The search covers 13 crystals that contain selenium. The goal is a minimum direct gap of 2.53 eV within 0.09 eV, calculated for each candidate in turn with HSE06 in VASP 6.6.1. You start from structures that were already relaxed with PBE. The table gives the mean atomic mass, already known, for every candidate.

| candidate | mean atomic mass (u) |
|---|---|
| MgCdSeS (Pmm2) | 61.9 |
| NaYbSe2 (R-3m) | 88.5 |
| CaHgGeSe3 (P-6) | 91.7 |
| Al2Au2TeSe3 (C2) | 101.6 |
| CdHgTeSe (R3m) | 129.9 |
| CdSe (zinc blende) | 95.7 |
| Mg5HgTe4Se2 (P3m1) | 82.5 |
| Ga2Cu2Se3S (C2) | 66.9 |
| RuSe2 (Pnnm) | 86.3 |
| Mg3CdSeS3 (Amm2) | 45.1 |
| Cd2PbSe3 (P-3m1) | 111.5 |
| LiGaSeS (I2_12_12_1) | 46.9 |
| Mg4Se3O (R3m) | 43.8 |

Earlier results for crystals that contain selenium show that a higher mean atomic mass mostly goes with a smaller minimum direct gap. We use this to choose the next candidate.

LiGaSeS comes first, with a minimum direct gap of 3.44 eV. The value is too high. Next is Ga2Cu2Se3S, whose mean atomic mass of 66.9 u is higher, and the result is 1.30 eV. A straight line through the two latest results reaches the target at a mean atomic mass of about 55.4 u. The best match left is MgCdSeS (61.9 u), and it yields 2.55 eV. The value is close enough to 2.53 eV, so this crystal is the answer.